For Ga3InSe2S2 (P3m1), the band gap depends on the biaxial strain in the (0001) plane. This search finds the biaxial strain in the (0001) plane that gives a band gap of 1.081 eV, within 0.020 eV. The calculations are done with PBE+D3(BJ) in ABINIT 10.8.3. Runs are possible only at the following settings: -2.25, -1.5, -0.75 and 0 %.

The first run is at 0 %. It gives 0.938 eV.

An extreme setting was used first. Its result is too low. This leaves the settings on one side only. The workflow selects -1.5 % from them and obtains 1.256 eV.

Fitting a straight line to the last two runs gives an estimate of -0.67 %. The run is made at -0.75 %, the nearest available setting. The result is 1.095 eV.

This value lies within the tolerance. The search is complete after three runs.